A search among crystals of space group Cm for a given density

Target: a density of 6.7 g/cm³, within 0.2 g/cm³. Candidates: 10 crystals of space group Cm. Method: PBEsol in CP2K 2026.2, one candidate per run.

Below, each candidate appears with its known mean atomic mass.

<table>
<tr><th>candidate</th><th>mean atomic mass (u)</th></tr>
<tr><td>In3SbAsP</td><td>95</td></tr>
<tr><td>TaAg2Pt2</td><td>157</td></tr>
<tr><td>MnCo2Ni4PtB8</td><td>43</td></tr>
<tr><td>ZrGe3O8</td><td>36</td></tr>
<tr><td>RbPTeH2O3</td><td>37</td></tr>
<tr><td>Al5NiCu</td><td>37</td></tr>
<tr><td>Sc2TaNbO8</td><td>41</td></tr>
<tr><td>Si4GeSn3</td><td>68</td></tr>
<tr><td>ZrHfCN</td><td>74</td></tr>
<tr><td>Ge5Sn3</td><td>90</td></tr>
</table>

In earlier results for crystals of space group Cm, a higher density mostly comes with a higher mean atomic mass. Candidates are chosen with this in mind.

The search begins with ZrHfCN, which gives 10.1 g/cm³.

Too high, so a crystal with a lower mean atomic mass is tried: Sc2TaNbO8, at 41 u, which gives 5.0 g/cm³.

By a straight line through the last two points, the target lies near a mean atomic mass of 52 u. We take MnCo2Ni4PtB8, with 43 u, and obtain 8.8 g/cm³.

The search ended without a match. The results so far and the search rule place the wanted mean atomic mass between 41 u and 43 u. No untried candidate falls in that range. The closest result was that of Sc2TaNbO8, at 5.0 g/cm³.